The goal was to identify which of 11 crystals that contain boron has a formation energy of -0.76 eV/atom to within 0.05 eV/atom. For this purpose, the formation energy was calculated with PBEsol in VASP 6.6.1, one candidate after another. Earlier calculations provide the volume per atom for each candidate, and these values are collected in the following table.

```
candidate     structure  volume per atom (Å³)
MgAlB2C2           Pmm2                10.551
Al2B2AsN3            Cm                11.723
In3B2Sb3As2         R3m                25.413
VZn2BO6              R3                 9.558
InBBi2              R3m                26.424
V6BC3              Amm2                 9.102
KCu2BN2          I4/mmm                11.658
Fe3B               Cmcm                 9.290
Al3Ga4BAs4N4       P3m1                15.550
ScGaBN3            P3m1                10.445
B3AsP2               Cm                12.204
```

The choice of candidates was guided by earlier results for crystals that contain boron, in which a larger volume per atom mostly goes together with a higher formation energy.

The search started with Al2B2AsN3, whose formation energy comes out as -0.52 eV/atom. As the value lies above the target, the search continued with VZn2BO6, which has a smaller volume per atom of 9.558 Å³ and gives -1.99 eV/atom. A straight line through the last two results puts the target at a volume per atom of about 11.370 Å³. Of those left, KCu2BN2 comes nearest (11.658 Å³), and it gives 0.02 eV/atom. A straight line through the last two results puts the target at a volume per atom of about 10.843 Å³. Of the candidates left, MgAlB2C2 comes nearest, with 10.551 Å³. It gives 0.26 eV/atom. The value for MgAlB2C2 departs further from the target, against the expected trend, so the volume per atom evidently does not determine the outcome on its own. We nevertheless continued the search. As the value lies above the target, the search continued with ScGaBN3, which has a smaller volume per atom of 10.445 Å³ and gives -0.73 eV/atom. This candidate is accordingly the crystal in question, which brought the search to an end.